At which biaxial strain in its plane does the maximum zone-centre phonon frequency without LO shift of CaH2O2 (single layer) come to 3793.5 cm⁻¹, within 0.9 cm⁻¹? Calculations with PBE in VASP answer this. Runs are available only at the following settings: 0, +0.75, +1.5 and +3 %.

The search starts at 0 %, which gives 3796.0 cm⁻¹. Since the first value, taken at one end of the available settings, was too high, the remaining candidates all lie on a single side. Next comes +0.75 %, and it gives 3791.5 cm⁻¹. No setting meets the tolerance. The target of 3793.5 cm⁻¹ lies between the results for 0 % and +0.75 %, but neither is close enough. The closest is +0.75 %, with 3791.5 cm⁻¹. A straight line between the two results reaches 3793.5 cm⁻¹ at about +0.42 %.